This section searches 13 crystals of three elements for a crystal with a net spin moment per atom of 1.71 μB, to within 0.08 μB. Each candidate in turn is calculated in the unnamed plane-wave code with r2SCAN. For the structures themselves, a prior relaxation with PBE was used.

Earlier calculations give the density of states near the Fermi level of each candidate, as listed in the following table.

| candidate | structure | DOS within 0.2 eV of the Fermi level (states/eV per atom) |
|---|---|---|
| TaMoO4 | Cmmm | 0.190 |
| MnCoNi6 | P4/mmm | 0.872 |
| Fe2Co3Pt3 | R3m | 0.801 |
| Mn6SnBi | P-6m2 | 0.913 |
| Mn2Co3Ni2 | I4mm | 0.875 |
| Zr2TiSe6 | Immm | 0.377 |
| Fe7NiN2 | P4/mmm | 0.562 |
| Nb4VN5 | C2/m | 0.461 |
| TiVO4 | Cmmm | 0.440 |
| SmHfSi | I4/mmm | 1.681 |
| MnFe2Co | P2/m | 0.559 |
| Fe2CoPt | Immm | 0.623 |
| MgCuO2 | Pmn2_1 | 0.504 |

Previous results for crystals of three elements indicate that a higher density of states near the Fermi level mostly comes with a larger net spin moment per atom. Candidates are chosen with this in mind.

For Nb4VN5, the first candidate, the calculation gives 0.16 μB.

Since the value falls short of the target, the search moves to Mn2Co3Ni2, whose density of states near the Fermi level of 0.875 states/eV per atom is higher. Its result is 1.81 μB.

Fitting a straight line to the last two results gives about 0.850 states/eV per atom as the density of states near the Fermi level for the target. With 0.872 states/eV per atom, MnCoNi6 is the nearest candidate left, and it comes out at 1.27 μB.

No further candidate remains whose density of states near the Fermi level lies between 0.872 states/eV per atom and 0.875 states/eV per atom, the range in which the results so far and the rule of the search locate a crystal with 1.71 μB. The best approach to it was made by Mn2Co3Ni2, at 1.81 μB, and the search is concluded.